Target: a volume per atom of 9.01 Å³ for ZrHfC2O8 (I-4m2), within 0.01 Å³. Setting to vary: pressure. Each value is calculated with PBEsol in GPAW. The setting is limited to a fixed set. It can take 0, 1.5, 3 and 6 GPa, and nothing in between.

At 1.5 GPa, the first run gives 9.18 Å³.

The current result is too high. We know that pressure lowers the volume per atom. So we move to 6 GPa. The result there is 9.01 Å³.

The result lies within the tolerance, so the search is over.